Among 11 crystals of space group P3_221, the aim is to find one with a minimum direct gap of 3.9 eV, within 0.2 eV, by calculating the minimum direct gap with PBEsol in VASP for one candidate after another. For each candidate, earlier calculations give the volume per atom shown in the table.

| candidate | volume per atom (Å³) |
|---|---|
| Se | 24.04 |
| SiS2 | 20.98 |
| SiO2 | 12.90 |
| SiSe2 | 24.75 |
| GeS2 | 22.50 |
| HfO2 | 24.26 |
| AlAsO4 | 13.90 |
| TiO2 | 19.71 |
| HgSe | 25.41 |
| AlNO4 | 9.82 |
| AlSbO4 | 15.34 |

The choice is guided by earlier results for crystals of space group P3_221: in these, a larger volume per atom mostly comes with a smaller minimum direct gap.

For HgSe, the first candidate, the result is 0.6 eV. With the result below the target, AlSbO4 is chosen for its smaller volume per atom of 15.34 Å³. It gives 2.7 eV. That is too low, so a crystal with a smaller volume per atom comes next: SiO2, whose volume per atom is 12.90 Å³. It gives 6.0 eV. A straight line through the last two results puts the target at a volume per atom of about 14.45 Å³. Of those left, AlAsO4 comes nearest (13.90 Å³), and it gives 4.0 eV. The crystal thus meets the target within the tolerance, and the search ended.